A prescribed volume per atom for SnO2 (rutile) and the share of Sn replaced by Ti required to reach it

The aim is to find the share of Sn replaced by Ti that brings the volume per atom of SnO2 (rutile) to 12.05 Å³, within 0.09 Å³. This is done by a sequence of calculations with HSE06 in the unnamed plane-wave code. The settings open to calculation are restricted to 0, 25, 50, 75 and 100 %.

The starting point is 25 %, for which 11.60 Å³ is found. This falls short of the target, but one run alone does not reveal how the value responds to the setting. A second run at 0 % gives 12.02 Å³. The target of 12.05 Å³ is reached at 0 %, where 12.02 Å³ is found, and the search is concluded after two runs.